Here I look among 9 crystals of space group Cmmm that contain oxygen for one with a maximum zone-centre phonon frequency without LO shift of 783.6 cm⁻¹ within 8.0 cm⁻¹, calculating each candidate in turn with rigid-ion Morse in LAMMPS 22 Jul 2025.

I start from the bulk moduli found in earlier calculations, listed here for each candidate.

| candidate | bulk modulus (GPa) |
|---|---|
| SiGe2SnO8 | 265.0 |
| GeSn3O8 | 229.2 |
| SrCaZr2O6 | 169.8 |
| Mg3ZnO4 | 173.3 |
| ZrSiO4 | 286.2 |
| SiGeO4 | 294.7 |
| Ba2SrZr3O9 | 180.7 |
| Zr2Sn3O10 | 230.8 |
| Ba2CaSn3O9 | 155.1 |

Earlier results for crystals of space group Cmmm that contain oxygen show that those with a higher bulk modulus mostly have a higher maximum zone-centre phonon frequency without LO shift. I use this to choose the next candidate.

I start with SrCaZr2O6, whose maximum zone-centre phonon frequency without LO shift comes out as 880.2 cm⁻¹. The value is too high, so the next candidate is Ba2CaSn3O9, with a lower bulk modulus of 155.1 GPa. It yields 786.2 cm⁻¹. The result is within the tolerance, so this is the crystal I wanted.